The task is to find the biaxial strain in the (001) plane that gives WMo3Te6Se2 (Pm) a mean nearest-neighbour distance of 2.6334 Å, to within 0.0006 Å. The mean nearest-neighbour distance is calculated with rev-vdW-DF2 in VASP 6.6.1. Only the settings -1, -0.5, 0, +0.5 and +1 % can be computed.

The first run, at -0.5 %, gives 2.6363 Å. At this stage the value is too high. Because stretching a crystal usually moves its atoms apart, the search moves to -1 %. The result is 2.6334 Å. With this result the target is met within the tolerance. In total the search took two runs.